Calculations with MACE-MPA-0, carried out in MACE 0.3.16, were used to determine the pressure at which the mean nearest-neighbour distance of HfAu2 (I4/mmm) equals 2.868 Å within 0.001 Å. The search is restricted to the computed settings, namely 0, 2, 4 and 8 GPa.

At 2 GPa, the initial calculation yields 2.881 Å. As pressure usually brings the atoms closer together, and the value obtained so far was too high, the search continued with 4 GPa. The result was 2.877 Å.

On a straight line through the last two results, the target lies at approximately 8.5 GPa. At 8 GPa, the closest available setting, the value is 2.868 Å. As the result falls within the tolerance, the search is complete.